The target is a volume per atom of 10.0 Å³, within 0.8 Å³. The candidates are 12 crystals that contain zinc. Each is calculated in turn with RPBE in GPAW. The mean atomic mass is known for all candidates. The table gives it.

\begin{tabular}{lrr}
\hline
candidate & structure & mean atomic mass (u) \\
\hline
Li4Zn4AsP3 & P-43m & 38.09 \\
ZnCO3 & R-3c & 25.08 \\
ZnS & wurtzite & 48.72 \\
Li4Zn4As3P & P-43m & 45.42 \\
ZnTe & zinc blende & 96.49 \\
ZnHgTeSe & R3m & 118.14 \\
ZnSe & wurtzite & 72.18 \\
Zn2TeSe & P3m1 & 84.33 \\
LiZnAs & half-Heusler & 49.08 \\
NaZn2CuH6 & Fm-3m & 22.33 \\
LiZnP & half-Heusler & 34.43 \\
MgZnTe2 & P-4m2 & 86.22 \\
\hline
\end{tabular}

Earlier results for crystals that contain zinc show a pattern. Those with a higher mean atomic mass mostly have a larger volume per atom. This guides the choice.

First candidate: Li4Zn4As3P, with a volume per atom of 17.9 Å³. The value is too high. We choose NaZn2CuH6, whose mean atomic mass is lower, at 22.33 u. It returns 9.7 Å³. That is the crystal we wanted. The search took two runs.